To identify which of 10 crystals that contain zirconium has a density of 6.72 g/cm³ within 0.20 g/cm³, we compute the density of individual candidates sequentially with PBEsol in VASP.

Known values of mean atomic mass for the candidates are given below.

```
candidate       structure  mean atomic mass (u)
Zr3Ta5C8             R-3m                  79.7
ZrHfSO               P3m1                  79.4
ZrInCu2           Heusler                  83.3
ZrS2                Fd-3m                  51.8
ZrTiV4Si12             P2                  37.8
ZrTiN2              P-3m1                  41.8
Zr7N4O8               P-1                  43.3
Ba2Zr3HfSn2O12         Cm                  57.8
ZrHf5Si2O16         I-4m2                  54.0
Zr3Ti3C4             P3m1                  46.5
```

As earlier results for crystals that contain zirconium show, candidates whose mean atomic mass is higher usually have a density that is higher as well. The search is steered by this trend.

Calculation of the density of ZrS2, the first candidate, gives 3.78 g/cm³. With the result too low, ZrHfSO is selected for its higher mean atomic mass (79.4 u). Its calculated value is 9.22 g/cm³. The result being too high, the search proceeds to Ba2Zr3HfSn2O12, whose mean atomic mass of 57.8 u is lower. It returns 6.63 g/cm³. This identifies the crystal sought, and no further candidates need to be examined.